This experiment searches 11 crystals that contain oxygen for an electronic permittivity of 4.66, allowing 0.10 either way. Each candidate is calculated separately with PBE, using Quantum ESPRESSO. Before these calculations, the crystal structures had been relaxed with PBEsol.

For each candidate, the table lists the minimum direct gap obtained in earlier calculations.

| candidate | structure | minimum direct gap (eV) |
|---|---|---|
| SrTiO3 | P4mm | 2.342 |
| Ba2YTaO6 | Fm-3m | 3.527 |
| BaTiO3 | Amm2 | 2.546 |
| KNbO3 | R3m | 3.066 |
| SrHfO3 | cubic perovskite | 4.122 |
| LiNbO3 | R3c | 3.548 |
| SrHfO3 | P4mm | 4.133 |
| ZrHfO4 | Cmmm | 3.714 |
| CO2 | P3_121 | 6.444 |
| SiO2 | P3_221 | 6.132 |
| ZrSiO4 | F-43m | 4.911 |

In earlier results for crystals that contain oxygen, those with a larger minimum direct gap mostly had a lower electronic permittivity. This trend is used to decide which candidate to try next. Candidate 1 is ZrSiO4, giving 2.31. The result lies below the target, which points to a smaller minimum direct gap. The next candidate is SrTiO3, with 2.342 eV, and it gives 6.07. A straight line through the last two results puts the target at a minimum direct gap of about 3.305 eV. Of the remaining candidates, Ba2YTaO6 comes nearest (3.527 eV), and it gives 4.61. The result matches the target of 4.66 within the tolerance, and this crystal is the one sought. The search ends after three runs.